Target mean nearest-neighbour distance of SrZnCuGe2 (I-4m2): search over biaxial strain in the (001) plane

Sought: the biaxial strain in the (001) plane that gives SrZnCuGe2 (I-4m2) a mean nearest-neighbour distance of 2.6672 Å, within 0.0010 Å. All runs were made with PET-MAD-S 1.6 in UPET. No settings other than -0.75, 0, +0.75 and +1.5 % were considered in the calculations.

First, a run at 0 % is performed, giving 2.6779 Å.

The next run used −0.75 %, which gave 2.6677 Å. This setting was chosen on the side indicated by physics, since stretching a crystal usually moves its atoms apart and the preceding value was too high. This value lies within the tolerance, so the search was concluded after two runs.